Search for a given effective electron mass among crystals that contain gallium

The question addressed here is which of 12 crystals that contain gallium has an effective electron mass of 0.19 mₑ, within 0.02 mₑ. The effective electron mass is calculated for one candidate at a time with mBJ in VASP 6.6.1. The atomic positions and cell shapes were taken from earlier relaxations carried out with r2SCAN.

Previous calculations have established the minimum direct gap of each candidate, and these values are summarized in the table.

```
candidate	minimum direct gap (eV)
Al2GaSb2As (Imm2)	1.3
LuGaO3 (C2/m)	5.2
AlGaInSb3 (P3m1)	0.5
GaAg2BiO4 (P-3m1)	2.6
Ga2InN3 (R3)	2.0
GaIn4Sb5 (I-4)	0.4
GaInO3 (C2/m)	3.6
GaAs (zinc blende)	1.5
Y2GaIn3N6 (Cm)	2.1
Ga3AlAs4 (P-43m)	1.8
Ga2CdSe4 (I-4)	2.6
GaBO3 (R-3c)	6.4
```

For crystals that contain gallium, the minimum direct gap and the effective electron mass have been found to rise together in most cases, which informs the selection of the next candidate.

The initial candidate, GaAg2BiO4, gives a value of 0.45 mₑ.

Because this value is above the target, the next calculation concerns GaIn4Sb5, whose minimum direct gap is smaller, at 0.4 eV. It returns 0.02 mₑ.

The last two results, taken along a straight line, suggest a minimum direct gap near 1.3 eV. Among those not yet calculated, Al2GaSb2As comes closest at 1.3 eV. Its result is 0.20 mₑ.

This crystal thus satisfies the condition of the search, which ends here.